Setting the share of Si replaced by Ge to reach a chosen density of states near the Fermi level in HfCo2Si2 (I4/mmm)

At which share of Si replaced by Ge does the density of states near the Fermi level of HfCo2Si2 (I4/mmm) come to 0.68 states/eV per atom? We accept results within 0.01 states/eV per atom. The calculations use optB88-vdW in VASP 6.6.1. The relaxation of the structures was done beforehand, with r2SCAN. The runs are limited to 0, 25, 50, 75 and 100 %.

We start at 25 %. The result is 0.59 states/eV per atom. The value is too low. With only one run, we do not know which direction helps. We try 50 % next and get 0.62 states/eV per atom. We draw a straight line through the last two results. It meets the target at about 100 %. So we run at 100 %, the closest available setting, and get 0.68 states/eV per atom. So the target of 0.68 states/eV per atom is met within the tolerance. It took three runs.